Aim of this experiment: find the biaxial strain in the (001) plane that brings the volume per atom of KBaTi2O6 (P4/mmm) to 12.175 Å³ (tolerance 0.020 Å³). Method: LDA, as implemented in VASP. Keep in mind that calculations are possible at 0, +0.8, +1.6 and +2.4 % and at no other settings.

We begin with +2.4 %, which yields 12.433 Å³. Known from physics: stretching a crystal usually gives it more volume. With the current value too high, the search moves to +0.8 % and obtains 12.165 Å³. Since this value is within the tolerance, we stop here, after two runs. By interpolation between the runs, the setting for exactly 12.175 Å³ is about +0.860 %.